The search covers 8 titanium-doped crystals that contain vanadium, looking for one with a change in volume per atom of −1.1 %, within 0.1 %. Each candidate is calculated separately with PBEsol in VASP 6.6.1. Each candidate's distance to the site's neighbours has been calculated before. The values are as follows.

| candidate | crystal structure | defect | mean distance to neighbours (Å) |
|---|---|---|---|
| Zr2V3Fe | R-3m | Ti-doped, cell of 24 atoms | 2.96 |
| TaNb2VN4 | Pmm2 | Ti-doped, cell of 32 atoms | 2.15 |
| VAlSe4 | I-4 | Ti-doped, cell of 30 atoms | 2.38 |
| TaV2 | cubic Laves | Ti-doped, cell of 24 atoms | 2.95 |
| Sr3V2O8 | R-3m | Ti-doped, cell of 26 atoms | 1.80 |
| LuVS4 | I4_1/amd | Ti-doped, cell of 36 atoms | 2.21 |
| K2V2MnO7 | P-42_1m | Ti-doped, cell of 24 atoms | 1.82 |
| VAlC2 | P3m1 | Ti-doped, +2% biaxial strain in the (0001) plane, cell of 32 atoms | 2.08 |

The search is guided by earlier results for titanium-doped crystals that contain vanadium, in which a larger distance to the site's neighbours usually came with a smaller change in volume per atom.

The search starts with Ti-doped VAlC2, whose change in volume per atom turns out to be 0.6 %. The result lies above the target. We move to a crystal with a larger distance to the site's neighbours, Ti-doped TaV2 (2.95 Å), and get −0.3 %. The result is too high. Aiming lower, we pick a candidate with a larger distance to the site's neighbours, namely Ti-doped Zr2V3Fe with 2.96 Å, and obtain −1.3 %. The search ends without a match. Going by the results so far and the rule that steered the search, the crystal sought should have a distance to the site's neighbours between 2.95 Å and 2.96 Å, yet none of the untried candidates falls in that range. The closest result came from Ti-doped Zr2V3Fe, at −1.3 %.